We search 12 crystals that contain tin for one with an effective hole mass of 0.81 mₑ to within 0.04 mₑ, running PBE calculations in CP2K 2026.2 one candidate at a time. The geometries used here come from an earlier relaxation with rev-vdW-DF2. Earlier calculations give the minimum direct gap of each candidate, listed below.

```
candidate   structure  minimum direct gap (eV)
ZrPtSnSe6          R3                     0.83
MgSn5O6          P4mm                     1.61
Ge3SnS4            Pm                     1.19
GeSnS2         Pmc2_1                     1.20
ZrSnS4          P-3m1                     1.57
GeSnSe2        Pmn2_1                     0.81
Sn2AsBr        Pmn2_1                     0.83
GeSnS2         Pmn2_1                     1.17
HfSnSeS3         P3m1                     1.44
ZrSn2Pb3O9       P4mm                     2.28
HfSnS4          P-3m1                     1.69
GeSnO2         Pmn2_1                     2.13
```

For crystals that contain tin, earlier results suggest a simple guide: a larger minimum direct gap usually comes with a larger effective hole mass. We start with GeSnSe2, whose effective hole mass comes out as 0.22 mₑ. Too low. We move to ZrSnS4, whose minimum direct gap is larger at 1.57 eV, and get 0.74 mₑ. From a straight line through the last two points, the target should sit at a minimum direct gap of about 1.67 eV. HfSnS4, at 1.69 eV, is the closest one left and gives 0.79 mₑ. This is close enough, so the search ends with this crystal after three runs.